Which of 13 crystals that contain nitrogen has an elastic constant C11 of 545.88 GPa, within 10.00 GPa? The elastic constant C11 is calculated with PBEsol in the unnamed code, one candidate at a time.

Previously calculated volume per atom per candidate:

\begin{tabular}{lrr}
\hline
candidate & structure & volume per atom (Å³) \\
\hline
Sc3AlN4 & P4/mmm & 10.55 \\
Y3Sc2InN6 & P3m1 & 12.94 \\
Zr2NbCN2 & I4mm & 11.63 \\
Y3InN4 & I4/mmm & 13.95 \\
HfTiN2 & P-6m2 & 10.39 \\
Ti6NO2 & P-31m & 11.85 \\
Sc3Al3In5BN12 & P31m & 12.84 \\
HfV3N4 & P4/mmm & 9.37 \\
NbMo2CN2 & P-6m2 & 10.21 \\
HfNbCN & P4/mmm & 11.24 \\
AlWCN & P3m1 & 11.73 \\
Hf3CuN4 & Pm-3m & 11.03 \\
NbW2CN2 & P-6m2 & 10.30 \\
\hline
\end{tabular}

For crystals that contain nitrogen, a larger volume per atom has mostly gone with a lower elastic constant C11 in earlier results. This guides the choice here.

The first crystal calculated is Sc3Al3In5BN12, giving 259.75 GPa.

Too low, so next a crystal with a smaller volume per atom: NbMo2CN2 (volume per atom 10.21 Å³), which gives 670.21 GPa.

From a linear estimate the target should lie at a volume per atom of about 11.01 Å³. The nearest candidate still untried is Hf3CuN4, at 11.03 Å³, which gives 525.55 GPa.

The value is too low, so the next pick has a smaller volume per atom. Sc3AlN4, with 10.55 Å³, gives 443.75 GPa.

The result for Sc3AlN4 runs counter to the rule and away from the target, which shows the volume per atom is not all that matters. The search goes on. Since the last result is too low, tried NbW2CN2 (a smaller volume per atom, 10.30 Å³) and got 707.68 GPa.

That is above the target. Moved to a larger volume per atom with HfTiN2, at 10.39 Å³. Result: 540.58 GPa.

This is the crystal sought (target 545.88 GPa). Search stopped after six runs.